This section follows a search among 8 crystals that contain cadmium for a minimum direct gap of 0.674 eV, within 0.040 eV, in which the candidates are calculated one at a time with PBEsol in the unnamed plane-wave code. For each of the candidates, the formation energy has been determined in previous calculations. The values are as follows.

```
candidate             formation energy (eV/atom)
Al4CdAs4Te (R3m)                          -0.372
MgZnCd2S4 (P3m1)                          -0.864
Mg3Zn2CdSe3S3 (P31m)                      -1.017
Zr2CdPbS6 (Pmm2)                          -0.942
ZnCdSi2O6 (R3)                            -2.155
Cd4HgS5 (I-4)                             -0.554
Zn5CdSe2S4 (P3m1)                         -0.730
Zn3CdS4 (P-4m2)                           -0.772
```

Earlier results for crystals that contain cadmium show that those with a higher formation energy mostly have a smaller minimum direct gap. This guides the choice among the candidates.

We begin with MgZnCd2S4, for which the calculation gives 1.464 eV. To bring the result down, a crystal with a higher formation energy is chosen, namely Cd4HgS5 at -0.554 eV/atom, and it yields 0.679 eV. That agrees with 0.674 eV within the tolerance, so this crystal is the one we were looking for.